Which of the crystals that contain titanium meets a target mean nearest-neighbour distance?

Using UPET at the PET-MAD-S 1.6 level, we calculate the mean nearest-neighbour distance of 13 crystals that contain titanium one at a time until a value of 2.61 Å, within 0.03 Å, is found. Known values of the mean atomic mass for all candidates are summarised as follows.

| candidate | structure | mean atomic mass (u) |
|---|---|---|
| ZrHfTi2O8 | Cm | 41.12 |
| HfTiO4 | F-43m | 48.39 |
| Ti2AlRu | P3m1 | 55.95 |
| TiNbN2 | P3m1 | 42.20 |
| Ti4ZnGeC2 | P-6m2 | 44.19 |
| RbTi2PC | P4mm | 44.84 |
| TiPtGe2 | Pmn2_1 | 97.05 |
| TiWC2 | R-3m | 63.93 |
| Ba2ZrTiO6 | Amm2 | 50.97 |
| TiMoN2 | C2/m | 42.96 |
| Ti8SeC2S | C222 | 43.17 |
| Zr2HfTi2N5 | Immm | 52.67 |
| Ti3GeO8 | P3m1 | 28.69 |

Earlier results for crystals that contain titanium indicate that those with a higher mean atomic mass mostly also have a larger mean nearest-neighbour distance, and this trend guides the choice of candidates.

We begin with TiMoN2, for which the mean nearest-neighbour distance is 2.14 Å. As this falls short of the target, a crystal with a higher mean atomic mass is chosen next: Ti2AlRu, with 55.95 u, which gives 2.61 Å. The target is reproduced within the tolerance, and this crystal is accordingly selected.